Which biaxial strain in the (001) plane brings the mean nearest-neighbour distance of Mo2B (I4/mcm) to 2.353 Å, within 0.001 Å? r2SCAN calculations in VASP give the answer. Calculations can be done at -2, -1, 0, +1 and +2 % and at no other settings.

The first run, at 0 %, gives 2.378 Å.
The value so far is too high. Since stretching a crystal usually moves its atoms apart, the next run uses -1 %, which gives 2.365 Å.
A straight line through the last two runs reaches the target at about -1.9 %. The nearest available setting, -2 %, gives 2.353 Å.
That is close enough to the target of 2.353 Å, and the search stops after three runs.